The task is to find the strain along [010] under uniaxial stress at which In2ICl (Amm2) has a volume per atom of 33.688 Å³, within 0.008 Å³. I use rev-vdW-DF2 in VASP for the calculations. Runs are available at -1.5, -0.75, 0, +0.75 and +1.5 % and at no other setting.

Starting at 0 %, I obtain 33.707 Å³. The current result is too high. I use the fact that stretching a crystal usually gives it more volume to choose the side, and run −1.5 %. The result is 33.619 Å³. With the target between the results at −1.5 % and 0 %, I go to −0.75 % next and obtain 33.666 Å³. No setting reaches the target within the tolerance. The neighbouring settings −0.75 % and 0 % give results on either side of 33.688 Å³, but neither is close enough. The closest is 0 %, with 33.707 Å³. A straight line between the two results reaches 33.688 Å³ at about −0.35 %.